Which of 11 crystals of space group Cm reaches a band gap of 3.9 eV? A deviation of up to 0.1 eV is accepted. The candidates are calculated one after the other, using PBEsol0 in the unnamed code. Each crystal structure was first relaxed with PBEsol. The present values were calculated afterwards.

The candidates and their known mean atomic masses are as follows.

```
candidate	mean atomic mass (u)
ScInN2	46.9
GaInN2	53.1
HfTiPb2N4	87.1
NbVO5	32.0
NbVMn2O7	33.2
TaVO5	44.6
In4I2BrCl	103.6
Sc2AlGaSiO8	26.4
InAlN2	42.5
In3Ag5O4	79.0
ZnCd2HgSe4	100.8
```

The choice of candidates relies on earlier results for crystals of space group Cm. There, the band gap mostly falls as the mean atomic mass rises. Those with a higher mean atomic mass mostly have a smaller band gap.

First, In3Ag5O4 is tried. Its band gap is 0.2 eV. The result falls short. The search moves to a lower mean atomic mass. The candidate is NbVO5, at 32.0 u. The result is 3.9 eV. The condition is fulfilled by this crystal. No further candidates are examined.